Calculations with MACE-MPA-0 in MACE were run for Si2GeC (R3m) to find the thickness of a film with (11-20) faces giving a surface energy of 0.862 J/m², within 0.010 J/m². Calculations were possible only at 5.1, 6.7, 8.4 and 10.1 Å, so the search was restricted to these settings.

We started at 6.7 Å, which gave 0.733 J/m².

Because the value was too low and one run could not tell the direction, the next run was placed at 5.1 Å. It gave 0.863 J/m². With this result inside the tolerance, the search was complete after two runs.